Screening crystals of space group Fd-3m by shear modulus

Here the task is to find, among 9 crystals of space group Fd-3m, a crystal whose shear modulus is 79.9 GPa, with a tolerance of 3.0 GPa. Each candidate is calculated separately with PBE, running the unnamed code. From earlier calculations I already know the volume per atom of each candidate:

```
candidate,volume per atom (Å³)
LiReO4,14.293
MnTe2,27.125
MnSe2,21.617
Co,11.507
ScInN2,12.258
AgNbO3,14.543
MnS2,18.486
Ge3P4,19.834
MnO2,11.160
```

Earlier results tell me that, for crystals of space group Fd-3m, the shear modulus mostly goes down when the volume per atom goes up. This guides which candidate I try next.

To begin, I calculate MnSe2 and obtain a shear modulus of 16.2 GPa. That is too low, so I turn to a crystal with a smaller volume per atom: Co, at 11.507 Å³. It gives 81.5 GPa. That meets the target 79.9 GPa within the tolerance, so the search ends with this crystal.